We have 11 films with (100) faces. We want one whose electron affinity is 1.61 eV, give or take 0.10 eV. Candidates are calculated one by one with PBE in GPAW 26.7.0. From earlier calculations we have the band gap of all candidates. The table lists them.

```
candidate       crystal structure             film  band gap (eV)
SiSn(100)                    Pmma  8.4 Å, H-capped           1.06
NaLiC2(100)                  Imm2            6.1 Å           3.37
KLi2PS4(100)                I-42m            6.5 Å           2.73
ZnCd2S3(100)                I-4m2            4.1 Å           2.15
GaAlN2(100)                Pmn2_1            9.5 Å           2.32
Cd3Br4F2(100)              I4/mmm            4.1 Å           1.56
NbSi2BiO8(100)              I-4m2           10.3 Å           1.75
Sr2ZrSnO6(100)               I4/m            5.8 Å           2.98
Ga2SeS2(100)                 Imm2            3.7 Å           2.46
Ga3Sb2P(100)                I-4m2            4.2 Å           0.66
CdBiS2Br(100)                C2/m           13.3 Å           0.80
```

Earlier results for films with (100) faces show a pattern. Those with a larger band gap mostly have a smaller electron affinity. This guides our choice. We begin with KLi2PS4(100). It gives 2.91 eV. Too high. The next candidate should have a larger band gap. We take NaLiC2(100) (3.37 eV), which gives 1.65 eV. This crystal meets the target of 1.61 eV. The search is complete.